To find, among 8 crystals of three elements, the one with an effective electron mass of 1.00 mₑ, within 0.03 mₑ, I calculated the candidates one by one using PBEsol+D3(BJ) in GPAW. The following table gives the minimum direct gap of all the candidates, as found in earlier calculations.

| candidate | structure | minimum direct gap (eV) |
|---|---|---|
| NaAsF6 | R-3 | 5.410 |
| Cs2BrCl | R-3m | 4.653 |
| Na3ClO | Pm-3m | 2.222 |
| Zn3BeS4 | P3m1 | 2.675 |
| KCdF3 | cubic perovskite | 4.895 |
| MgSiP2 | I-42d | 1.026 |
| NaBiF6 | R-3 | 3.242 |
| AlGa2Sb3 | P3m1 | 0.482 |

For crystals of three elements, earlier results show the minimum direct gap and effective electron mass mostly rise together: where the minimum direct gap is larger, the effective electron mass is mostly larger as well. That guided the choice.

I started with Na3ClO, whose effective electron mass came out at 0.35 mₑ.

That is too low, so next I took a crystal with a larger minimum direct gap: NaAsF6, whose minimum direct gap is 5.410 eV. It gave 1.01 mₑ.

This is therefore the crystal the search was meant to find, reached after two runs.